Finding the biaxial strain in the (100) plane that gives LaYV2O8 (I-4) a target maximum zone-centre phonon frequency without LO shift

For LaYV2O8 (I-4), the maximum zone-centre phonon frequency without LO shift should come to 837.42 cm⁻¹, within 1.00 cm⁻¹. Calculations with PBEsol in the unnamed code determine the biaxial strain in the (100) plane needed. Calculations are available only at the following settings: -3, -2, -1 and 0 %.

The search begins at 0 %, with a result of 832.99 cm⁻¹. Starting at an extreme setting gave a value below the target. The remaining candidates therefore all lie on one side, and −2 % is tried next. The result is 844.71 cm⁻¹. The linear estimate from the last two runs is about −0.8 %. We take −1 %, the nearest setting available, and obtain 838.01 cm⁻¹. The run at −1 % gives 838.01 cm⁻¹, which meets the target. That ends the search after three runs.